# Finding the biaxial strain in the (0001) plane that sets the density of SiC (P6_3mc)

The target is a density of 2.954 g/cm³ for SiC (P6_3mc), with a tolerance of 0.010 g/cm³. The biaxial strain in the (0001) plane is varied, and each setting is calculated with SevenNet-0 in SevenNet. Only the values 0, +1.5, +3 and +4.5 % can be sampled in the calculations.

A first run at 0 % yields 3.172 g/cm³. The last value was too high. It is known that stretching a crystal usually lowers its density. This points to +1.5 % as the next setting. The run gave 3.099 g/cm³.

The last two runs, joined by a straight line, point to about +4.5 %. At +4.5 %, the nearest available setting, the result is 2.960 g/cm³. This is within the tolerance of the target. The search ends here.